This search looks among 12 crystals that contain silicon for one whose bulk modulus equals 57.83 GPa, within 3.00 GPa. Candidates are calculated one after the other with LDA in CP2K.

Earlier calculations provide the mean nearest-neighbour distance for every candidate, as shown in the following table.

| candidate | structure | mean nearest-neighbour distance (Å) |
|---|---|---|
| Si7Sn3 | R3m | 2.429 |
| Si5Sn | I-4m2 | 2.382 |
| SiSn | R-3m | 2.516 |
| SiGe2Pb | P3m1 | 2.456 |
| Si3Sn5 | P-43m | 2.600 |
| Si5C3 | P-43m | 1.969 |
| Si5GeSn2 | P-42m | 2.416 |
| Si5Sn | Imm2 | 2.362 |
| Cd2SiGeAs4 | I-4 | 2.426 |
| SiGe2Sn | Pmm2 | 2.457 |
| SiGe2Pb | Pmm2 | 2.476 |
| Si4GeSnC2 | I-4 | 2.053 |

Among crystals that contain silicon, a larger mean nearest-neighbour distance has mostly gone with a lower bulk modulus in earlier results. This trend guides the choice of candidates. The first candidate is Si5Sn (I-4m2), with a calculated bulk modulus of 85.20 GPa. The last result exceeds the target, so SiSn is calculated next, with a larger mean nearest-neighbour distance of 2.516 Å. It gives 59.39 GPa. This crystal is the one that was looked for, so the search ends here.